To find the biaxial strain in the (100) plane at which the density of Mo4Se3S5 (Cm) is 6.17 g/cm³, within 0.02 g/cm³, I ran a series of calculations with PBE+D3(BJ) in VASP. I should add that I can only run the calculations at -3.6, -2.4, -1.2 and 0 % and at nothing in between.

To begin with I tried 0 %, which gave 5.93 g/cm³.

Since the value was too low and stretching a crystal usually lowers its density, the sensible next step was −1.2 %. It gave 6.05 g/cm³.

From a linear estimate based on the last two runs, the target should lie near −2.4 %, so I went to the nearest available setting, −2.4 %, and got 6.17 g/cm³.

Since this lies within the tolerance, the search was complete after three runs.